## Screening crystals of space group C2/m for a given maximum zone-centre phonon frequency without LO shift

The search covers 13 crystals of space group C2/m, with the goal of a maximum zone-centre phonon frequency without LO shift of 283.56 cm⁻¹ to within 20.00 cm⁻¹. Candidates are calculated one by one with PBEsol as implemented in the unnamed plane-wave code.

Before the search, the mean atomic mass of all candidates is known. The values are given below.

| candidate | mean atomic mass (u) |
|---|---|
| Y6ScAlN8 | 44.84 |
| Sc2GaIn2N5 | 45.93 |
| NbAlO4 | 30.65 |
| Sc7AlN8 | 28.36 |
| ZrW3N4 | 87.35 |
| Sc3Al2InN6 | 32.31 |
| LaMg2TaO6 | 46.45 |
| Y2Si2Se7 | 71.53 |
| MoP2 | 52.63 |
| NbW4Mo | 154.04 |
| Lu2O3 | 79.59 |
| Ba2SrCaAg4Bi4 | 139.15 |
| W2MoSi6 | 70.24 |

The choice is guided by earlier results for crystals of space group C2/m, in which a higher mean atomic mass was mostly accompanied by a lower maximum zone-centre phonon frequency without LO shift.

For the first candidate, MoP2, the calculated maximum zone-centre phonon frequency without LO shift is 478.21 cm⁻¹. The value exceeds the target. The next choice is ZrW3N4, which has a higher mean atomic mass of 87.35 u, and the calculation gives 645.78 cm⁻¹. Contrary to the rule of thumb, ZrW3N4 gives a value further from the target. This shows that the mean atomic mass does not decide the outcome alone, and the search goes on. Since the result is above the target, a crystal with a higher mean atomic mass is chosen next. This is NbW4Mo, whose mean atomic mass is 154.04 u, and its result is 271.76 cm⁻¹. This crystal meets the target of 283.56 cm⁻¹ within the tolerance, and the search ends after three runs.